The question is which of 11 crystals that contain boron reaches a band gap of 2.4 eV, with a tolerance of 0.2 eV. Candidates are calculated individually with PBEsol0 in VASP. All structures had previously been relaxed with PBE. The following table gives the known mean atomic mass of each candidate.

```
candidate        mean atomic mass (u)
B6AsP2N3 (P31m)                  20.3
ScBN2 (Cm)                       20.9
B2AsN (P3m1)                     27.6
AlB2N3 (I-4m2)                   15.1
Al2BAsN4 (Pm)                    24.5
BN (wurtzite)                    12.4
B2PN (R3m)                       16.7
AlGaBAs3 (P3m1)                  55.4
B2PN (P3m1)                      16.7
AlGa2BAs4 (Pm)                   59.6
B3PN2 (Imm2)                     15.2
```

The candidates are crystals that contain boron. For such crystals that contain boron, earlier results link a higher mean atomic mass with a smaller band gap in most cases. The choice relies on this link. Starting with B2PN (R3m), the result is 1.8 eV. Below target. Next is BN, chosen for its lower mean atomic mass (12.4 u), with the result 7.2 eV. Since the value is above the target, a crystal with a higher mean atomic mass is chosen next. This is B3PN2 (15.2 u), which gives 2.3 eV. This crystal is the one that was looked for, and the search ends here.